## Tuning the minimum direct gap of HfSn2S6 (P-3m1) by biaxial strain in the (0001) plane

I now ask what biaxial strain in the (0001) plane brings the minimum direct gap of HfSn2S6 (P-3m1) to 1.920 eV, allowing a tolerance of 0.010 eV. To find out, I carried out a series of r2SCAN+D3(BJ) calculations in GPAW 26.7.0. The available data are limited to the settings -3, -2, -1 and 0 %.

At 0 %, the starting point, the result is 2.031 eV. I began at one end of the range of settings, and the result there was too high. All remaining candidates lie on the opposite side, so the second run uses -2 %. It gives 1.917 eV.

This meets the target of 1.920 eV within the tolerance, which concludes the search. By interpolation, the setting that gives exactly 1.920 eV lies near -1.95 %.